Calculations with PBE in VASP 6.6.1 are used to determine the pressure at which the lattice parameter c of InCuO2 (P4mm) equals 3.0835 Å, within 0.0080 Å. The settings at which a calculation may be performed are restricted to 4, 8, 12 and 16 GPa.

First, the calculation is carried out at 16 GPa. The result is 2.9178 Å. The next setting is fixed by the observation that pressure usually shortens the lattice parameters. As the present value is too low, the run is made at 8 GPa. It gives 2.9968 Å. The target has been approached but not reached. Continuing in the same direction, 4 GPa is chosen, and 3.0796 Å is obtained. The required value, 3.0835 Å, is reproduced within the tolerance, and the search is concluded.

For reference, every run is summarized below in the order of execution.

\begin{tabular}{lr}
\hline
pressure (GPa) & c (Å) \\
\hline
16 & 2.9178 \\
8 & 2.9968 \\
4 & 3.0796 \\
\hline
\end{tabular}